Which pressure brings K2SrH2Br2 (P4/mmm) to the wanted band gap?

At which pressure does the band gap of K2SrH2Br2 (P4/mmm) come to 2.75 eV, within 0.02 eV? We run PBEsol+D3 calculations in GPAW to find out. At present the workflow accepts just the settings 0, 2, 4 and 8 GPa.

The first run, at 4 GPa, gives 2.53 eV. Too low so far. To learn which way to go, we add a run at 0 GPa, which gives 2.75 eV. The result matches 2.75 eV within the tolerance, and the search stops after two runs.